**Sifting through crystals that contain molybdenum in pursuit of a given c-axis phonon-limited resistivity at 300 K**

Calculations with PBEsol in the unnamed plane-wave code, made one candidate at a time, are used to find which of 12 crystals that contain molybdenum reaches a c-axis phonon-limited resistivity at 300 K of 23.98 μΩ cm, within 3.00 μΩ cm. The Drude plasma energy of every candidate is known from earlier calculations and is listed here.

```
candidate  structure  Drude plasma energy (eV)
NbMo2      CdI2 type                       8.1
TaNb2Mo3      P4/mmm                       8.1
Nb2Mo3        I4/mmm                       7.3
TaNbMoP3        P3m1                       3.5
RuMoGe         P-6m2                       4.9
Ni4Mo           I4/m                       3.2
Ta2VMo3       P4/mmm                       7.7
Mo2P3          P-6m2                       2.9
TaMo2CN2       P-6m2                       4.3
ZrMoC         I4_1md                       2.8
V3Mo2           R-3m                       5.8
TiMoGe4       P4/mmm                       4.3
```

For crystals that contain molybdenum, past results indicate that the Drude plasma energy and the c-axis phonon-limited resistivity at 300 K tend to move in opposite directions. A higher Drude plasma energy therefore points to a lower c-axis phonon-limited resistivity at 300 K, which informs the next choice.

For Nb2Mo3, the first crystal calculated, the c-axis phonon-limited resistivity at 300 K is 5.63 μΩ cm.

That is too low, so the next candidate should have a lower Drude plasma energy: V3Mo2, with 5.8 eV. It gives 11.46 μΩ cm.

Too low, so we turn to a lower Drude plasma energy, choosing RuMoGe (4.9 eV), which gives 14.57 μΩ cm.

To bring the value up, the next choice has a lower Drude plasma energy: TaMo2CN2, at 4.3 eV, giving 13.82 μΩ cm.

The result for TaMo2CN2 moved away from the target, against the rule of thumb, so the Drude plasma energy is not all that counts. The search goes on. Since the value is below the target, a crystal with a lower Drude plasma energy comes next. TaNbMoP3, whose Drude plasma energy is 3.5 eV, yields 25.85 μΩ cm.

With 25.85 μΩ cm, TaNbMoP3 hits the target of 23.98 μΩ cm, after five runs in total.